In this exercise, the number of layers is varied until the electron affinity of SnO (P4/nmm) lies within 0.05 eV of 3.88 eV. The electron affinity is calculated with r2SCAN+rVV10 in VASP. The settings that can be run are 1, 2, 3 and 4 layers, and nothing in between.

The first run, at 2 layers, gives 3.55 eV.

With the result below the target and only one run done, the direction is unclear. A run at 3 layers gives 3.85 eV. The target of 3.88 eV is now met within the tolerance, and the search is complete.